Among 15 crystals of four elements, one with a minimum direct gap of 0.698 eV, within 0.100 eV, is sought. The minimum direct gap is calculated for one candidate after another with PBE in VASP. The crystal structures had been relaxed beforehand with LDA.

Each candidate is listed below with its mean atomic mass, known in advance.

```
candidate,structure,mean atomic mass (u)
Pb3TeSeS,P3m1,143.37
HfSiGe2O8,C2/m,39.99
TaSn2BiO6,I4/m,72.33
PdPtSe2S2,P2_1/c,87.26
LaYSc2O6,P-3m1,41.37
La2ScAlO6,P4/mmm,44.58
ZrSiGe2O8,C2/m,32.71
LaLuNb2O8,C2,52.31
Sc2ZnSiO6,I4/m,27.94
TiSnPb2O6,Pmm2,67.70
MgZn3Hg2Se6,P31m,91.29
LaNbPb2O6,Pmm2,74.22
Sr2HfPbO6,Fm-3m,65.69
NbAlPb2O6,Pmm2,63.03
Sc2TiSiO7,Cm,25.26
```

Earlier results for crystals of four elements indicate that a higher mean atomic mass mostly comes with a smaller minimum direct gap, and the candidates are chosen with this in mind.

1. A minimum direct gap of 3.030 eV is obtained for the first candidate, Sr2HfPbO6.
2. Too high a value is obtained, so the search moves to a higher mean atomic mass. For Pb3TeSeS, with 143.37 u, the result is 0.340 eV.
3. As the value is too low, MgZn3Hg2Se6 is calculated next, its mean atomic mass being lower at 91.29 u. The result is 0.714 eV.

The target is met by this crystal, so no further candidates are examined.